The question is at which biaxial strain in the (0001) plane the density of Nb6CN2 (P-3m1) reaches 8.15 g/cm³, within 0.01 g/cm³. Calculations with MACE-MPA-0 in MACE answer it. Calculations are available only at -3, -2, -1 and 0 %, so the answer must be chosen from these settings.

Starting at 0 % gives 8.00 g/cm³. The value so far is too low. Since stretching a crystal usually lowers its density, the next run uses −2 %, which gives 8.15 g/cm³. The result is within the tolerance, which ends the search after two runs.